### A wanted Debye temperature within a set of crystals that contain carbon

Here we search 9 crystals that contain carbon for a Debye temperature of 873.13 K within 4.00 K. We run PET-OMat-S calculations in UPET, one candidate after the other.

The following table gives the volume per atom for each candidate, as obtained in earlier calculations.

| candidate | volume per atom (Å³) |
|---|---|
| Nb5W3C8 (I4/mmm) | 11.1 |
| TiC (rock salt) | 10.2 |
| Ta2NbWMo2C3N3 (Cm) | 10.6 |
| Ta2WMoC4 (Amm2) | 11.0 |
| TaNb2CN2 (Imm2) | 11.2 |
| Ti2SiC (Pmn2_1) | 12.3 |
| ZrHf2CN2 (P-3m1) | 12.1 |
| CdSiTeC (R3m) | 22.8 |
| ZrTa4C5 (C2/m) | 11.5 |

Earlier results for crystals that contain carbon suggest a trend: a larger volume per atom usually comes with a lower Debye temperature. The choice of candidates follows this trend. Our first calculation is for ZrTa4C5, with a result of 560.00 K. That is too low, so we turn to a crystal with a smaller volume per atom: TiC, with 10.2 Å³. It gives 873.61 K. That is within the tolerance, so this crystal is the one we wanted.